For Li2PtH6 (Fm-3m), the biaxial strain in the (001) plane is varied until the maximum zone-centre phonon frequency without LO shift reaches 2138 cm⁻¹ within 1 cm⁻¹. Each run is a PBEsol calculation in Quantum ESPRESSO. Results are available for 0, +1.2, +2.4 and +3.6 %, and nowhere in between.

A first calculation at +3.6 % yields 2130 cm⁻¹. A first run at the edge of the range gave a value that was too low. Because settings remain on one side only, +2.4 % is tried next. It gives 2132 cm⁻¹. The last step went the right way but not far enough, so the next run goes further, to 0 %. It gives 2138 cm⁻¹. That result is close enough to 2138 cm⁻¹, and the search stops after three runs.